The aim is to find the share of As replaced by N at which GaAs (zinc blende) has a lattice parameter a of 4.654 Å, to within 0.060 Å. Each trial setting is calculated with r2SCAN using VASP. Runs are available at 0, 25, 50, 75 and 100 % and at no other settings.

The search opens with a run at 75 %, which gives 4.808 Å. The value lies above the target. One point does not show the direction of change, so we try 50 % next and get 5.091 Å. The linear estimate from the last two runs is about 89 %. The nearest setting we can use is 100 %, and it gives 4.507 Å. The search ends without a match. The target of 4.654 Å falls between the results of 75 % and 100 %, which are adjacent among the available settings, yet neither comes within the tolerance. Of the two, 100 % is closer, at 4.507 Å, and linear interpolation puts the target near 88 %.

The following table gathers the runs described above, kept in the order in which they were done.

| share replaced (%) | a (Å) |
|---|---|
| 75 | 4.808 |
| 50 | 5.091 |
| 100 | 4.507 |